### Biaxial strain in the (010) plane as a control on the in-plane stress of MgTa2SnO8 (Amm2)

This search looks for the biaxial strain in the (010) plane that brings the in-plane stress of MgTa2SnO8 (Amm2) to 1.11 GPa within 0.10 GPa. All runs use PBE in GPAW 26.7.0. Runs are possible at -1, -0.5, +0.5 and +1 % only, so the answer has to be one of these settings.

A first run is made at +1 % and gives 1.50 GPa. The value so far is too high. Since more stretching needs more tensile stress, the next setting is -0.5 %, which gives -0.76 GPa. Since the results at -0.5 % and +1 % bracket the target, +0.5 % is tried next and gives 0.76 GPa. No available setting reaches the target of 1.11 GPa within the tolerance. It lies between the results for the neighbouring settings +0.5 % and +1 %, but neither comes close enough. The closest is +0.5 %, with 0.76 GPa, and a straight line between the two results reaches 1.11 GPa at about +0.74 %.